Calculations with PET-OMat-S in UPET were used to find the share of P replaced by As that brings the mean nearest-neighbour distance of MgSiP2 (I-42d) to 2.350 Å within 0.005 Å. Calculations are available only at 0, 25, 50, 75 and 100 %.

The first run, at 100 %, gives 2.449 Å. A value that is too high at the very end of the range leaves only the settings on one side to be tried, and the search accordingly moved to 75 %, where the result was 2.387 Å.

A straight line through the last two runs reaches the target at about 60 %. The nearest available setting is 50 %, which gives 2.375 Å. The previous change moved the value toward the target without reaching it. Continuing in the same direction, the run at 25 % gives 2.350 Å. The result agrees with the target of 2.350 Å within the tolerance, so no further runs were made.